# Tuning the maximum zone-centre phonon frequency without LO shift of SiC (P3m1) by biaxial strain in the (11-20) plane

We looked for the biaxial strain in the (11-20) plane at which SiC (P3m1) has a maximum zone-centre phonon frequency without LO shift of 925.6 cm⁻¹, to within 5.0 cm⁻¹, using HSE06 in the unnamed code. Only the settings -1.5, 0, +1.5 and +3 % were available for the runs.

At 0 %, the first calculation gave 958.4 cm⁻¹. The value was above the target. Since the direction was not yet known, we tried +1.5 % next and got 926.4 cm⁻¹. This was within the tolerance, so the search ended after two runs.